### Locating a given minimum direct gap among films that contain gallium

This record addresses the following question: which of 11 films that contain gallium has a minimum direct gap of 0.6 eV, within 0.1 eV? The minimum direct gap is calculated for one candidate at a time with PBE in VASP 6.6.1.

The mean nearest-neighbour distance of each candidate is known from earlier calculations and is listed below.

| candidate | crystal structure | film | mean nearest-neighbour distance (Å) |
|---|---|---|---|
| Al2Ga2SbAs3(11-20) | R3m | 4.2 Å | 2.46 |
| Al2GaAsN2(100) | P2_1 | 10.3 Å | 1.99 |
| CaGa2Sb2(11-20) | R-3m | 8.7 Å | 2.71 |
| GaCuPCl(11-20) | R3m | 5.8 Å | 2.26 |
| Ga4As3P(010) | Cm | 4.0 Å | 2.38 |
| Ga2SbP(11-20) | P3m1 | 8.3 Å | 2.43 |
| Al2GaSb2As(100) | Imm2 | 8.6 Å | 2.55 |
| AlGaSbAs(11-20) | P3m1 | 8.5 Å | 2.52 |
| AlGaO3(100) | – | 12 Å, Al at the surface | 1.86 |
| Ga4SbAsP2(100) | – | 8 Å, Sb at the surface | 2.40 |
| GaCuS2(110) | I-42d | 5.7 Å | 2.25 |

Among films that contain gallium, a larger mean nearest-neighbour distance has mostly gone with a smaller minimum direct gap in earlier results, and the search uses this as a guide.

For GaCuS2(110), the first crystal calculated, the minimum direct gap is 1.4 eV.

To bring the result down, a crystal with a larger mean nearest-neighbour distance is chosen, namely Al2GaSb2As(100) at 2.55 Å, and it yields 1.1 eV.

The value is above the target. Next comes a crystal with a larger mean nearest-neighbour distance: CaGa2Sb2(11-20), at 2.71 Å. Its result is 0.2 eV.

The search closes here without a result. According to the results collected and the rule used to guide the search, a crystal meeting the aim would have a mean nearest-neighbour distance from 2.55 Å to 2.71 Å, and no untried candidate lies in this range. The closest approach, 0.2 eV, belongs to CaGa2Sb2(11-20).